The aim is to find the biaxial strain in the (100) plane at which the density of AlAgS2 (I-42d) reaches 4.05 g/cm³, within 0.01 g/cm³. Calculations with PBEsol in VASP are used to answer this. The choice is limited to -2, -1, 0, +1 and +2 %, because runs were possible only at these settings.

The search begins at 0 %, and the result there is 4.00 g/cm³. Up to this point the value was too low. It is known that stretching a crystal usually lowers its density, so the search moved to -1 % and obtained 4.02 g/cm³.

A straight line through the last two runs reaches the target at about -2.5 %. The nearest available setting is -2 %, which gives 4.05 g/cm³. The difference from the target is within the tolerance, and the search was complete after three runs.